We want to find, among 13 crystals of three elements, one with a Young's modulus of 332.20 GPa, give or take 10.00 GPa. I calculate the Young's modulus with PET-MAD-S 1.6 in UPET 0.3.1 for one candidate after the other. The table below lists the mean nearest-neighbour distance for each candidate, taken from earlier calculations.

```
candidate  structure  mean nearest-neighbour distance (Å)
VWN               Cm                                 2.00
Si6Ge3Sn7         Pm                                 2.53
GeSn6Pb9         R3m                                 2.87
MgCu2Se2       P-4m2                                 2.52
ZrTi3Si4          Pm                                 2.50
Al3GaSb4       P-4m2                                 2.67
ZnCdTe2         P3m1                                 2.70
WMoSi4          Cmme                                 2.58
InCuAg2        I-4m2                                 2.85
Ti4CN2        I4/mmm                                 2.08
CdHgS2        Pmn2_1                                 2.55
TiGeO4          Cmmm                                 1.90
TiRu2Mo       P4/mmm                                 2.64
```

The choice was guided by earlier results for crystals of three elements, where those with a larger mean nearest-neighbour distance mostly had a lower Young's modulus. Starting with InCuAg2, the result was 49.97 GPa. Since the result is below the target, I moved to a smaller mean nearest-neighbour distance and took Ti4CN2 (2.08 Å), which gave 338.84 GPa. Since that is close enough to 332.20 GPa, this crystal is the one the search was meant to find, and the search ends after two runs.